# The biaxial strain in its plane at which W3MoSe8 (single layer) reaches a set electron affinity

The electron affinity of W3MoSe8 (single layer) depends on the biaxial strain in its plane. The aim is a value of 4.13 eV, within 0.02 eV. The runs use r2SCAN in GPAW. Calculations are available only at 0, +1, +2 and +3 %.

At 0 %, the first run gives 3.81 eV.

A value that is too low came from the first run. That run used a setting at the end of the range. The remaining candidates all lie on one side. +2 % comes next. The result is 4.12 eV. The tolerance is met. The search took two runs in total.